### A search among crystals of three elements for a chosen electronic permittivity

The task: among 9 crystals of three elements, find one with an electronic permittivity of 3.940, within 0.100. Each candidate is calculated in turn with r2SCAN+D3(BJ) in the unnamed code. Earlier calculations give the minimum direct gap of each candidate. The table lists them.

| candidate | structure | minimum direct gap (eV) |
|---|---|---|
| Ga3AsP2 | P3m1 | 1.777 |
| MgSnO3 | R-3 | 3.793 |
| Si7SnC8 | P3m1 | 2.861 |
| MgSb2O6 | C2/m | 2.158 |
| MgAs2O6 | C2/m | 3.593 |
| Si3CO8 | C2/m | 3.674 |
| CdTiO3 | R3c | 3.054 |
| InAlN2 | P-4m2 | 1.579 |
| MgP2O6 | C2/m | 6.232 |

We can use a trend here. Earlier results for crystals of three elements show that the electronic permittivity is mostly lower where the minimum direct gap is larger. This points to the next candidate.

First up: MgP2O6, with an electronic permittivity of 2.720. Too low. We move to a smaller minimum direct gap and pick MgSnO3 (3.793 eV). The result is 3.557. A straight line through the last two results puts the target at a minimum direct gap of about 2.677 eV. Of those left, Si7SnC8 comes nearest, at 2.861 eV. It gives 6.923. Draw a straight line through the last two results. It reaches the target near a minimum direct gap of 3.687 eV. The closest remaining candidate is Si3CO8 (3.674 eV), which gives 3.936. That is close enough to 3.940. The search ends after four runs.